Which of the crystals that contain indium has the mean nearest-neighbour distance I need

Which of these 13 crystals that contain indium has a mean nearest-neighbour distance of 2.220 Å, within 0.030 Å? I calculated the mean nearest-neighbour distance with PET-OMat-S in UPET 0.3.1, one candidate at a time. For each candidate the mean atomic mass is already known and given here.

| candidate | structure | mean atomic mass (u) |
|---|---|---|
| Sc2AlIn2BN6 | Cm | 36.78 |
| AlInAuAs3 | Cm | 93.92 |
| LiIn2H6 | P321 | 26.96 |
| ScAlGaInO6 | Cm | 35.25 |
| In3BN4 | R-3m | 51.41 |
| AlGaInN3 | P6_3mc | 42.26 |
| In3NiAg | P3m1 | 102.20 |
| Al2InAsP2 | P3m1 | 50.94 |
| In3Ni3Sn2 | Pm | 94.74 |
| TiIn2CoN4 | P-6m2 | 49.06 |
| Ga3In3SbP5 | Pm | 69.19 |
| Nb2InAsS4 | P-3m1 | 62.97 |
| In5As2N3 | I-4m2 | 76.60 |

In earlier results for crystals that contain indium, the mean nearest-neighbour distance is mostly larger when the mean atomic mass is higher. This trend guides the choice.

The first candidate is Ga3In3SbP5, and its mean nearest-neighbour distance comes out as 2.474 Å. Since the result is above the target, I picked TiIn2CoN4, with a lower mean atomic mass of 49.06 u. Its result is 2.051 Å. From a linear estimate over the last two runs, the mean atomic mass should be about 57.10 u. The closest remaining candidate is In3BN4 at 51.41 u, which gives 2.200 Å. This crystal fits the target within the tolerance, and I stopped the search after three runs.